### Locating the biaxial strain in the (0001) plane that sets the in-plane stress of In5BP2N4 (P3m1)

We sought the biaxial strain in the (0001) plane at which the in-plane stress of In5BP2N4 (P3m1) reaches 2.32 GPa, within 0.30 GPa, using SevenNet-0+D3(BJ) calculations in SevenNet 0.13.0. Calculations are available only at -2, -1, +1 and +2 %.

The first run, at -1 %, gave -1.33 GPa. So far the result is too low. It is known that more stretching needs more tensile stress. The search therefore moves to +2 %. There the value is 2.44 GPa. This meets the tolerance. In total, the search required two runs. Between the runs, the value of 2.32 GPa would be reached at roughly +1.90 %.